Finding the strain along [001] under uniaxial stress that gives Ba4As3 (I-43d) a chosen volume per atom

We ask at which strain along [001] under uniaxial stress the volume per atom of Ba4As3 (I-43d) reaches 33.672 Å³, within 0.040 Å³, and answer with PBEsol calculations in Quantum ESPRESSO. The answer has to come from a fixed set of settings, because runs are possible only at -4.5, -3, -1.5 and 0 %.

We begin at 0 %, which gives 33.930 Å³. The value so far is too high. Since stretching a crystal usually gives it more volume, we move to −1.5 %, which gives 33.655 Å³. This result meets the target within the tolerance, and the search ends.